Identifying, among crystals that contain indium, a crystal of given mean nearest-neighbour distance

The task is to find which of 8 crystals that contain indium has a mean nearest-neighbour distance of 2.72 Å, within 0.02 Å. The mean nearest-neighbour distance is calculated for one candidate at a time with PBEsol in CP2K.

The following table lists the mean atomic mass, already known, for each candidate.

| candidate | structure | mean atomic mass (u) |
|---|---|---|
| AlIn2AsP2 | P3m1 | 65.58 |
| AlInO3 | R32 | 37.96 |
| InAlSb2 | R3m | 96.33 |
| GaInN2 | P4/mmm | 53.14 |
| GaIn2As3 | P3m1 | 87.35 |
| GaIn2Sb2P | I-4m2 | 95.64 |
| Ga2In3As5 | C2 | 85.85 |
| InAuO2 | R-3m | 85.95 |

For crystals that contain indium, earlier results indicate that the mean nearest-neighbour distance is mostly larger where the mean atomic mass is higher. This trend is used to select the next candidate. The first candidate is GaInN2, with a calculated mean nearest-neighbour distance of 2.25 Å. The result is too low. The next candidate therefore has a higher mean atomic mass: GaIn2As3, at 87.35 u, which gives 2.56 Å. This is below the target, so a crystal with a higher mean atomic mass is taken next: InAlSb2, with a mean atomic mass of 96.33 u. It gives 2.73 Å. This lies within the tolerance, which identifies this crystal as the one sought.